For MgPbSeS (R3m), the pressure is sought that brings the density to 5.192 g/cm³, within 0.050 g/cm³, using PBE calculations in GPAW. Only the settings 0, 2, 4 and 6 GPa can be computed.

The search starts at 0 GPa, which gives 5.051 g/cm³. It is known that pressure raises the density. The value so far is too low, so the search continues with 4 GPa, which yields 5.510 g/cm³. By a linear estimate the target lies at about 1.2 GPa. The run at 2 GPa, the nearest setting, gives 5.297 g/cm³. The search ends without a match. The neighbouring settings 0 GPa and 2 GPa give results on either side of 5.192 g/cm³, both outside the tolerance. 2 GPa comes closest, with 5.297 g/cm³. Linear interpolation puts the target at about 1.1 GPa.